Finding the biaxial strain in the (001) plane at which TiNbSiGe (Pmm2) reaches a target strain normal to the plane

The question here is at which biaxial strain in the (001) plane the strain normal to the plane of TiNbSiGe (Pmm2) reaches -0.98 %, within 0.20 %. Calculations with PBEsol in VASP are used to answer it. Within this work, runs are possible at -2, -1, +1 and +2 % and at no other settings.

A first run is made at -1 % and gives 0.88 %.

It is known that a crystal that is stretched in a plane usually gets thinner across it. With the present value too high, the next run therefore uses +1 %, which yields -0.87 %.

The tolerance is satisfied at this point, which concludes the search.